## Which biaxial strain in the (0001) plane gives GaIn2SbAs2 (P-3m1) the wanted volume per atom

This entry tracks a search over biaxial strain in the (0001) plane for GaIn2SbAs2 (P-3m1). The target is a volume per atom of 22.87 Å³ within 0.03 Å³, and each run uses r2SCAN in the unnamed code. We can run at -2.4, -1.6, -0.8 and 0 %, with nothing in between.

Starting point 0 % yields 23.29 Å³.

With the value too high and the fact that stretching a crystal usually gives it more volume, −1.6 % is the next setting to run. It yields 22.88 Å³. That is within tolerance, so the search stops here.